Search over share of Se replaced by S for a target lattice parameter a of HgSe (zinc blende)

This search looks for the share of Se replaced by S that gives HgSe (zinc blende) a lattice parameter a of 5.97 Å, within 0.01 Å. All runs use LDA in GPAW. The choice is limited to 0, 25, 50, 75 and 100 %. Runs at other settings are not possible.

The first run is at 50 %. It gives 5.95 Å.

The value lies below the target. A second run at 100 % should show the direction. It gives 5.82 Å.

That step went the wrong way. Turning back to 25 % gives 6.01 Å.

The search ends without a match. Settings 25 % and 50 % bracket the target of 5.97 Å. Neither is close enough. 50 % comes closest, with 5.95 Å. Interpolating between the two gives about 42 %.